A screen of crystals of space group R3m by mean nearest-neighbour distance

Which of 10 crystals of space group R3m has a mean nearest-neighbour distance of 1.9275 Å, within 0.0400 Å? The mean nearest-neighbour distance is calculated for one candidate at a time. The calculations use r2SCAN in the unnamed plane-wave code.

No calculation is needed for the mean atomic mass. It is known for every candidate, as listed.

| candidate | mean atomic mass (u) |
|---|---|
| Ta3Co7Mo3 | 95.6 |
| ScAlSb2O6 | 41.1 |
| Al4SbAsP2 | 45.8 |
| Ge3Sn | 84.1 |
| AlInBiAs | 106.4 |
| CaPCN | 24.3 |
| Mn3PO7 | 28.0 |
| CdPbTeSe | 131.5 |
| Al4SiC2 | 22.9 |
| Hf4TiC2N3 | 82.8 |

For crystals of space group R3m, earlier results link two properties. When the mean atomic mass is higher, the mean nearest-neighbour distance is mostly larger. The search follows this trend. Mn3PO7 is calculated first. The result is 1.7045 Å. The value falls short. So the search moves to a higher mean atomic mass. Next is Al4SbAsP2, with 45.8 u. It yields 2.4234 Å. A linear estimate points to a mean atomic mass of roughly 33.5 u. Of the remaining crystals, ScAlSb2O6 is closest, with 41.1 u. The calculation gives 1.9552 Å. This is the crystal we were looking for.